A search among crystals of four elements for a chosen effective hole mass

The task is to identify, from 12 crystals of four elements, a crystal whose effective hole mass equals 1.33 mₑ within 0.09 mₑ. I proceed candidate by candidate, calculating the effective hole mass with PBE in Quantum ESPRESSO.

For each candidate I already have the minimum direct gap from previous calculations, which the following table lists.

```
candidate           minimum direct gap (eV)
Zn4CdTe2S3 (R3m)                      0.335
Li3SbTe4O12 (P1)                      2.595
ScAl2InN4 (P3m1)                      1.623
Cs2YAgF6 (Fm-3m)                      3.584
Al6GaAs6P (Imm2)                      1.430
AlInB2N4 (R3m)                        0.791
Ca3Ti2SnO9 (Amm2)                     3.078
Sr2CaTi2O7 (I4mm)                     2.204
KTi2BiO6 (Amm2)                       3.010
In2CdTe2Se2 (C2)                      0.707
AlGa2InS6 (R3)                        0.950
CsPbBrCl2 (P4/mmm)                    1.875
```

Earlier results for crystals of four elements show that those with a larger minimum direct gap mostly have a larger effective hole mass. I use this to guide the choice of the next candidate. For AlGa2InS6, the first candidate, I obtain 0.64 mₑ. Since the value falls short of the target, the next candidate should have a larger minimum direct gap. I chose ScAl2InN4 (1.623 eV) and obtained 0.74 mₑ. The result is below the target. Moving to a larger minimum direct gap, I took Sr2CaTi2O7, at 2.204 eV, which gives 1.37 mₑ. The search is over: this is the crystal that meets the target of 1.33 mₑ.